Target: a product of resistivity and mean free path of 10.978 ×10⁻¹⁶ Ω m² for MoP (WC type), to within 0.009 ×10⁻¹⁶ Ω m². Variable: strain along [0001] under uniaxial stress. Calculations: PBEsol, GPAW. Calculations are available only at -0.8, 0, +0.8 and +1.6 %.

Starting at 0 %, the value obtained is 10.892 ×10⁻¹⁶ Ω m².
Below target, direction unknown. A second run at +0.8 % gives 10.975 ×10⁻¹⁶ Ω m².
This is within the tolerance of the target, and the search ends.